# Finding the pressure that gives NbMoN2 (R-3m) the wanted change in volume per atom

Using r2SCAN in VASP 6.6.1, we look for the pressure at which the change in volume per atom of NbMoN2 (R-3m) equals −0.9 % to within 0.1 %. Keep in mind that calculations are available only at 3, 6, 9 and 12 GPa, so the answer has to be one of these settings.

At 9 GPa, the first calculation yields −2.5 %. This is too low, and one run does not tell us which way to go. A second run at 12 GPa gives −3.3 %. From the last two runs, a linear estimate gives roughly 3.0 GPa. The closest available choice is 3 GPa, where we find −0.9 %. The result lies within the tolerance, and we are done.